At which biaxial strain in the (110) plane does the volume per atom of Ba2CaWO6 (I4/m) reach 14.291 Å³, within 0.040 Å³? Calculations with r2SCAN in VASP should answer this. Keep in mind that runs are restricted to -4.5, -3, -1.5 and 0 %.

At 0 %, the result is 14.915 Å³.

The value so far is too high. Since stretching a crystal usually gives it more volume, the next setting to try is -3 %. It gives 14.309 Å³.

Close enough to the target of 14.291 Å³. The search ends after two runs.